We are looking for a crystal among 15 crystals of three elements whose effective electron mass is 0.49 mₑ, to within 0.03 mₑ. Each candidate is calculated with PBEsol+D3 in SIESTA 5.4.2, one after the other.

Below are the values of minimum direct gap for all candidates, as obtained in earlier calculations.

```
candidate	minimum direct gap (eV)
In4Se3S (C2/m)	0.40
InSbSe3 (R3m)	0.57
SiSnC2 (R3m)	2.08
Zn2In2O5 (P6_3/mmc)	0.85
ZnSnO3 (R32)	1.15
NaClO3 (P2_1/m)	4.75
Ba4As2O (I4/mmm)	0.74
MgGeN2 (Pna2_1)	2.71
CaSi2O5 (C2/c)	5.20
CaSiO3 (cubic perovskite)	4.91
LaAlS3 (R-3c)	1.26
Na2SiO3 (Cmc2_1)	4.35
Zn4S3O (Cm)	0.84
CaSn2O5 (C2/c)	1.59
In3Se2S (Cm)	0.37
```

Within crystals of three elements, earlier results link a larger minimum direct gap to a larger effective electron mass in most cases. This relation shapes the choice of candidates.

The search begins with Zn2In2O5, with an effective electron mass of 0.14 mₑ. The result is below the target, which points to a crystal with a larger minimum direct gap. Next is SiSnC2 (2.08 eV), giving 0.30 mₑ. Too low. We therefore moved to a larger minimum direct gap and took MgGeN2, with 2.71 eV. It yields 0.24 mₑ. Against the rule of thumb, MgGeN2 takes us further from the target. Clearly the minimum direct gap is not the only factor. Since the value is too low, we picked Na2SiO3, which has a larger minimum direct gap of 4.35 eV. The result is 0.47 mₑ. This is within the tolerance, so this crystal is the one sought.